## Worked example: tuning the lattice thermal conductivity at 300 K of Na2Te (antifluorite) through the pressure

Using VASP and PBEsol, we search for the pressure at which Na2Te (antifluorite) reaches a lattice thermal conductivity at 300 K of 7.56 W/(m K) within 0.06 W/(m K). Calculations are available only at the following settings: 1.5, 3, 4.5 and 6 GPa.

Starting at 1.5 GPa, the calculation yields 5.42 W/(m K). Our first choice was an extreme setting, and it produced a value that is too low. Only one side of the range is left to search. Running 3 GPa gives 6.75 W/(m K). Drawing a straight line through the last two points gives an estimate of about 3.9 GPa. We run the nearest setting, 4.5 GPa, and get 7.42 W/(m K). Moving further in the same direction, to 6 GPa, we obtain 7.58 W/(m K). Here the result meets the target within the tolerance, and the search is complete after four runs.